At which share of Cl replaced by Br does KLaCl4 (R-3m) attain a mean nearest-neighbour distance of 2.92 Å, within 0.01 Å? PBE calculations in Quantum ESPRESSO address this. The accessible settings are limited to 0, 25, 50, 75 and 100 %.

At 50 %, the initial calculation yields 3.00 Å.

Above target after one run, the search continues at 25 %, with a result of 2.96 Å.

The last step went the right way but not far enough, so 0 % is next. It gives 2.93 Å.

Since this matches the target of 2.92 Å within the tolerance, no further runs are needed.